Which of 9 crystals of space group C2 has a Debye temperature of 460.4 K, within 6.0 K? We calculate the Debye temperature for one candidate at a time, with SevenNet-l3i5 in SevenNet.

For each candidate, earlier calculations provide the mean nearest-neighbour distance. The following table collects them.

| candidate | mean nearest-neighbour distance (Å) |
|---|---|
| Mg3Si2GeP6 | 2.339 |
| Zr3Ge3N8 | 1.908 |
| Ga3In2P5 | 2.425 |
| Cd2Si2SbAs3 | 2.489 |
| Si2GeSnO8 | 1.673 |
| GeC3O8 | 1.414 |
| MgZn3Ge4O12 | 1.815 |
| B3AsO6 | 1.419 |
| Hf3Si2Ge2SnO16 | 1.795 |

Among crystals of space group C2, a larger mean nearest-neighbour distance mostly goes with a lower Debye temperature. Earlier results show this. It guides our choice.

Our first choice is GeC3O8. The calculated Debye temperature is 671.6 K.

The result is too high. A crystal with a larger mean nearest-neighbour distance should help. We choose Mg3Si2GeP6, at 2.339 Å, and get 365.5 K.

This lies below the target. So we move to a smaller mean nearest-neighbour distance. Zr3Ge3N8 has 1.908 Å and gives 457.2 K.

So this is the crystal we were looking for.